**Search of crystals that contain molybdenum for a target Young's modulus**

Objective: identify which of 11 crystals that contain molybdenum has a Young's modulus of 475 GPa, within 10 GPa. The Young's modulus is calculated with PBEsol in the unnamed code, one candidate at a time.

Mean nearest-neighbour distance for each candidate, from earlier calculations:

<table>
<tr><th>candidate</th><th>structure</th><th>mean nearest-neighbour distance (Å)</th></tr>
<tr><td>WMoSiGe3</td><td>Cm</td><td>2.64</td></tr>
<tr><td>HfMo2N3</td><td>C2/m</td><td>2.17</td></tr>
<tr><td>TaWMo4</td><td>Cmmm</td><td>2.72</td></tr>
<tr><td>ZrMoN2</td><td>P-3m1</td><td>2.21</td></tr>
<tr><td>TiTa8NbMo2</td><td>P-1</td><td>2.75</td></tr>
<tr><td>TaWMo2P4</td><td>Pmm2</td><td>2.45</td></tr>
<tr><td>TiMoGe</td><td>P3m1</td><td>2.60</td></tr>
<tr><td>RhIrMo6</td><td>P-4m2</td><td>2.54</td></tr>
<tr><td>HfMoSi</td><td>Ima2</td><td>2.60</td></tr>
<tr><td>MoSi2</td><td>I4/mmm</td><td>2.59</td></tr>
<tr><td>Al2Ru3Mo3</td><td>R32</td><td>2.49</td></tr>
</table>

Among crystals that contain molybdenum, mean nearest-neighbour distance and Young's modulus mostly move in opposite directions in earlier results: a larger mean nearest-neighbour distance goes with a lower Young's modulus. The search uses this.

The first candidate is TiMoGe, with a Young's modulus of 71 GPa.

The result is below the target, so the next candidate has a smaller mean nearest-neighbour distance: HfMo2N3, at 2.17 Å. It gives 519 GPa.

By a linear estimate from the last two results, the target lies at a mean nearest-neighbour distance near 2.21 Å. ZrMoN2, at 2.21 Å, is the closest remaining candidate and gives 477 GPa.

The target of 475 GPa is met by this crystal, and the search stops here.